Matching a target mean nearest-neighbour distance within crystals of space group P6_3mc

Using r2SCAN+rVV10 in VASP, we calculate the mean nearest-neighbour distance of 9 crystals of space group P6_3mc one by one until one reaches 1.94 Å within 0.03 Å.

We start from the mean atomic mass, which the table gives for each candidate.

```
candidate	mean atomic mass (u)
VBiC2	71.0
WTeSe	130.1
HfSiC2	57.6
TaBiC2	103.5
SnS2	60.9
SnSe2	92.2
SnTe2	124.6
WTeS	114.5
ReTeS	115.3
```

The search draws on earlier results for crystals of space group P6_3mc, in which the mean nearest-neighbour distance is mostly larger where the mean atomic mass is higher.

The search starts with WTeSe and yields 2.61 Å.

Too high. The next candidate, VBiC2, has a lower mean atomic mass (71.0 u) and yields 2.02 Å.

From a linear estimate, the target lies at a mean atomic mass of about 63.0 u. Among the candidates left, SnS2 is closest with 60.9 u, giving 2.57 Å.

The result for SnS2 moves away from the target, against the rule of thumb, so the mean atomic mass is not all that counts. The search goes on. Since the value lies above the target, we choose a lower mean atomic mass and calculate HfSiC2 (57.6 u), which gives 1.96 Å.

This crystal is the one the search looks for, so it ends here.